## Search among crystals of three elements for a set minimum optical phonon frequency

Using the unnamed code with r2SCAN, candidates among 13 crystals of three elements are calculated one by one until one has a minimum optical phonon frequency of 174.32 cm⁻¹, within 6.00 cm⁻¹. Earlier calculations give the volume per atom of each candidate:

<table>
<tr><th>candidate</th><th>volume per atom (Å³)</th></tr>
<tr><td>HfTiB2 (P4/mmm)</td><td>12.907</td></tr>
<tr><td>Ti2AlIr (P4/mmm)</td><td>15.396</td></tr>
<tr><td>KNbO3 (R3m)</td><td>13.013</td></tr>
<tr><td>W2MoSi6 (C2/m)</td><td>13.398</td></tr>
<tr><td>Cs2BrCl (R-3m)</td><td>45.864</td></tr>
<tr><td>TeSO6 (R-3)</td><td>9.470</td></tr>
<tr><td>Si2GeSn (Pm)</td><td>24.181</td></tr>
<tr><td>Al3As2P (I-4m2)</td><td>22.073</td></tr>
<tr><td>Eu2TeS (P4/mmm)</td><td>30.651</td></tr>
<tr><td>TaWGe (P3m1)</td><td>17.290</td></tr>
<tr><td>Ti2NbPt (Heusler)</td><td>15.873</td></tr>
<tr><td>Ga3InAs4 (P-43m)</td><td>24.126</td></tr>
<tr><td>TiNbMo2 (Cmmm)</td><td>16.242</td></tr>
</table>

Earlier results for crystals of three elements show that those with a larger volume per atom mostly have a lower minimum optical phonon frequency. This guides the choice. The first calculation, for TeSO6, gives 256.46 cm⁻¹. To bring the value down, Al3As2P is chosen (volume per atom 22.073 Å³, larger). Result: 100.91 cm⁻¹. Drawing a straight line through the two latest points gives a volume per atom of roughly 16.125 Å³. TiNbMo2, with 16.242 Å³, is nearest and yields 81.42 cm⁻¹. The rule of thumb fails for TiNbMo2: its result lies further off. The volume per atom is only a rough guide. To bring the value up, HfTiB2 is chosen (volume per atom 12.907 Å³, smaller). Result: 172.53 cm⁻¹. It meets the target of 174.32 cm⁻¹. This is the crystal sought.